Screening crystals of space group Pmn2_1 for minimum direct gap

The search looks among 10 crystals of space group Pmn2_1 for one with a minimum direct gap of 5.670 eV, within 0.200 eV. Candidates are calculated one by one with PBE in GPAW. For each candidate, the mean atomic mass is known in advance:

```
candidate   mean atomic mass (u)
TaNbS5                     62.02
TiSnO4                     38.43
BaSrF4                     50.16
AlHO2                      15.00
Cs2InAuI6                 133.90
InHO2                      36.96
Al4SiGeS10                 33.08
Al2AsP                     39.96
ZnGeO2                     42.50
OsSnS                     113.67
```

Earlier data on crystals of space group Pmn2_1 show that the minimum direct gap is mostly smaller where the mean atomic mass is higher. This holds for crystals of space group Pmn2_1 and directs the search.

TiSnO4 comes first and gives a minimum direct gap of 1.765 eV. Too low, so the search moves to a lower mean atomic mass. AlHO2, with 15.00 u, gives 5.709 eV. This crystal satisfies the target, and no further candidates are needed.